Among 16 crystals that contain titanium, we look for one with a density of states near the Fermi level of 1.4 states/eV per atom, within 0.1 states/eV per atom. Each candidate is calculated in turn with LDA (VWN) in FLEUR MaX-R8.1. All structures were taken after a relaxation with PBE. The table below gives the known mean atomic mass of every candidate.

\begin{tabular}{lrr}
\hline
candidate & structure & mean atomic mass (u) \\
\hline
TiN & rock salt & 30.9 \\
ZrHfTiN3 & Imm2 & 59.9 \\
Ti4NbN5 & C2/m & 35.4 \\
Ti2VMoSi4 & Pmm2 & 44.4 \\
Ti2NiCu3W2 & I4mm & 89.1 \\
CaTiBePb2 & P4/nmm & 102.3 \\
Zr2TiTaSi4 & Pmm2 & 65.5 \\
ZrTi3Si4 & Pm & 43.4 \\
TiNbSi2 & Immm & 49.2 \\
HfTi & Cmmm & 113.2 \\
TiW & Cmmm & 115.9 \\
TiAlWMo & F-43m & 88.7 \\
TiVMn & Imma & 51.2 \\
TiVSi2 & Cmmm & 38.7 \\
TiTaSiC & R3m & 67.2 \\
TiNbCN & R3m & 41.7 \\
\hline
\end{tabular}

Within crystals that contain titanium, earlier results link a higher mean atomic mass to a higher density of states near the Fermi level in most cases. This points the search to the next candidate.

For Ti4NbN5, calculated first, the result is 0.4 states/eV per atom.

The result is below the target. We turn to CaTiBePb2, whose mean atomic mass is higher at 102.3 u, and obtain 0.8 states/eV per atom.

The last value is too low. A higher mean atomic mass points to TiW, at 115.9 u, which gives 1.4 states/eV per atom.

That settles the search: this crystal is the one wanted.